Determination of the biaxial strain in the (0001) plane at which SiC (P3m1) attains a specified density

For SiC (P3m1), the biaxial strain in the (0001) plane is to be found at which the density equals 3.363 g/cm³ within 0.010 g/cm³. Runs are made with MEAM in LAMMPS. Runs are limited to the following settings: -3.6, -2.4, -1.2 and 0 %.

Starting at −2.4 %, the calculation yields 3.338 g/cm³.

The current value being too low, the next setting is taken on the side indicated by the fact that stretching a crystal usually lowers its density. At −3.6 %, 3.396 g/cm³ is found. Although the target of 3.363 g/cm³ lies between the results for the adjacent settings −3.6 % and −2.4 %, both results are outside the tolerance, and the search is closed without a match. The closest value, 3.338 g/cm³, is obtained at −2.4 %. Interpolating linearly between the two results gives about −2.9 % for the target.